A search over pressure for a given minimum direct gap in InB7N8 (Cmm2)

For InB7N8 (Cmm2), we look for the pressure that brings the minimum direct gap to 2.535 eV, allowing a tolerance of 0.005 eV. Each run is a calculation with LDA in CP2K. The calculations are limited to a fixed set of settings, namely 0, 2, 4 and 8 GPa, and no values in between are available.

Starting at 0 GPa, we find 2.606 eV. With the first run at one end of the range and its value too high, there is only one direction left to search. 4 GPa comes next and yields 2.535 eV. That meets the tolerance, and we can stop after two runs.